### Finding the strain along [0001] under uniaxial stress at which ZrNb2V3N6 (P3m1) reaches the wanted density

Using PET-OMAD-S in UPET 0.3.1, we search for the strain along [0001] under uniaxial stress at which the density of ZrNb2V3N6 (P3m1) equals 7.44 g/cm³ within 0.01 g/cm³. At present, runs can be done only at -1, 0, +1 and +2 %.

At +1 %, the first run gives 7.37 g/cm³. So far the result is too low, and stretching a crystal usually lowers its density. The search therefore moves to −1 %, giving 7.44 g/cm³. That lies within tolerance of the target of 7.44 g/cm³. The search ends after two runs.